Using N12 in VASP, we look for the biaxial strain in the (0001) plane that brings the in-plane stress of Ga4CdSb4Se (R3m) to -1.3 GPa, within 0.2 GPa. Now, runs can be done at -1.6, -0.8, +0.8 and +1.6 %, but not at any other setting.

We start at -1.6 %, which gives -1.9 GPa. What we have so far is too low. Physics helps here: more stretching needs more tensile stress. Following that, the next setting is +0.8 %, and it gives 0.8 GPa. The linear estimate from the last two runs is about -1.07 %. We take -0.8 %, as close as we can get, which gives -0.9 GPa. No available setting reaches the target. Between -1.6 % and -0.8 %, which are neighbours, the results straddle -1.3 GPa without either landing within the tolerance. The closer result belongs to -0.8 %, at -0.9 GPa, and if we draw a straight line between the two points, the target falls at about -1.12 %.